I was looking for one among 13 crystals that contain aluminium with a shear modulus of 75.6 GPa, to within 4.0 GPa. Each candidate was calculated in turn in the unnamed plane-wave code using r2SCAN. For each candidate, the formation energy from earlier calculations is shown in the table.

\begin{tabular}{lr}
\hline
candidate & formation energy (eV/atom) \\
\hline
Hf2AlCu (P4/mmm) & -0.247 \\
AlCd2Cu5 (I4/mmm) & -0.053 \\
BaCaAlRuO6 (F-43m) & -2.519 \\
AlNi2AgTe4 (I-42m) & -0.178 \\
AlGaRu2 (Heusler) & -0.521 \\
Al2GaCd3Bi3Te3 (Cm) & -0.278 \\
AlGaBN3 (P3m1) & -0.865 \\
Ti6AlSnC2 (Fm-3m) & -0.693 \\
Al2Co (I4/mmm) & -0.371 \\
Al2Ni5Pt (I4/mmm) & -0.491 \\
Al3CuIr (P3m1) & -0.658 \\
Al4As3P (Pm) & -0.650 \\
AlBP2 (P-4m2) & -0.339 \\
\hline
\end{tabular}

For crystals that contain aluminium, a higher formation energy had mostly gone with a lower shear modulus in earlier results. I chose candidates with that in mind.

The first candidate was Al4As3P, and its shear modulus came out as 45.4 GPa. Since the value was too low, I went for AlGaBN3, with a lower formation energy of -0.865 eV/atom. It came out at 88.3 GPa. Joining the last two results with a straight line gave about -0.801 eV/atom for the formation energy needed. I picked Ti6AlSnC2 (-0.693 eV/atom), the nearest one left, and got 76.2 GPa. That was within the tolerance of the target, so this crystal was the one I was looking for.